Which of 9 crystals of three elements has a volume per atom of 13.18 Å³, within 0.10 Å³? I calculated the volume per atom with r2SCAN+SOC in the unnamed plane-wave code, one candidate at a time.

The mean atomic mass is already known for all candidates, as listed here:

| candidate | structure | mean atomic mass (u) |
|---|---|---|
| Al2CuIr | P4/mmm | 77.4 |
| GaCu3N | Pm-3m | 54.9 |
| AlBN2 | R3m | 16.5 |
| HfWN2 | P3m1 | 97.6 |
| AlRu2W | Heusler | 103.2 |
| Hf3TiO8 | I-42m | 59.3 |
| MoSiGe | I4mm | 65.6 |
| MgSiN2 | I-42d | 20.1 |
| RhIrMo6 | Pm-3 | 108.9 |

Earlier results offer a useful hint for crystals of three elements. Those with a higher mean atomic mass mostly also have a larger volume per atom, so I chose with that in mind. I started with Hf3TiO8, which gives 10.89 Å³. Falling short of the target, I turned to a crystal with a higher mean atomic mass, HfWN2 at 97.6 u. It gives 13.10 Å³. That value is what I was looking for, so the search ends with this crystal.